## Tuning the mean nearest-neighbour distance of NiSi2 (fluorite) by pressure

We seek the pressure that brings the mean nearest-neighbour distance of NiSi2 (fluorite) to 2.332 Å. The tolerance is 0.003 Å. Calculations use PBEsol in Quantum ESPRESSO. Calculations are available only at 0, 4, 8, 12 and 16 GPa.

A first run at 8 GPa yields 2.299 Å. Because pressure usually brings the atoms closer together, a result that is too low points to 0 GPa. That setting gives 2.334 Å. The result lies within the tolerance. The search ends after two runs. An interpolation between the runs places exactly 2.332 Å at about 0.46 GPa.